### Finding the strain along [001] under uniaxial stress that gives HfC (rock salt) a target density

We want the density of HfC (rock salt) to come to 12.72 g/cm³, give or take 0.01 g/cm³, and we look for the strain along [001] under uniaxial stress that does this. Each run is a MACE-MPA-0 calculation in MACE 0.3.16. Keep in mind that runs are possible only at -3, -2, -1 and 0 %.

The starting run at 0 % comes out at 12.58 g/cm³.

The current value is too low, and since stretching a crystal usually lowers its density, we choose −2 % for the next run. It yields 12.73 g/cm³.

This matches the target of 12.72 g/cm³ within the tolerance, so the search stops after two runs.

If we interpolate between the runs, the value of exactly 12.72 g/cm³ falls at about −1.87 %.